**Target change in volume per atom among strontium-doped crystals that contain oxygen**

Target: a change in volume per atom of 4.37 % ± 0.20 %, sought among 13 strontium-doped crystals that contain oxygen. Each candidate is a separate MACE-MPA-0 calculation in MACE.

Values of distance to the site's neighbours from earlier calculations are listed for every candidate below.

```
candidate	crystal structure	defect	mean distance to neighbours (Å)
Y3TaO7	Cmcm	Sr-doped, cell of 44 atoms	2.64
Ba2ZrO4	I4/mmm	Sr-doped, cell of 35 atoms	2.86
Ba2ScNbO6	Fm-3m	Sr-doped, cell of 40 atoms	2.35
Ba3Zr2HfO9	P-3m1	Sr-doped, cell of 30 atoms	2.97
Ba2LaNbO6	C2/m	Sr-doped, cell of 40 atoms	2.46
CaCuO2	P4/mmm	Sr-doped, cell of 32 atoms	2.60
KNbO3	P4mm	Sr-doped, cell of 40 atoms	2.84
KPd2O3	R-3m	Sr-doped, cell of 48 atoms	2.62
LaYScAlO6	R3	Sr-doped, cell of 40 atoms	2.46
CsOs2O6	Fd-3m	Sr-doped, cell of 36 atoms	2.92
Ba3ZrSn2O9	P4/mmm	Sr-doped, cell of 30 atoms	2.95
LuPO4	I4_1/amd	Sr-doped, cell of 36 atoms	2.45
BaSnO3	cubic perovskite	Sr-doped, cell of 40 atoms	2.92
```

Among strontium-doped crystals that contain oxygen, a larger distance to the site's neighbours has mostly gone with a smaller change in volume per atom in earlier results. The search used this as a guide.

1. Starting with Sr-doped CsOs2O6, the calculated change in volume per atom is -1.84 %.
2. As the result falls short of the target, the next candidate has a smaller distance to the site's neighbours. Sr-doped Ba2ScNbO6 (2.35 Å) yields 4.30 %.

This crystal meets the target within the tolerance, and the search finished after two runs.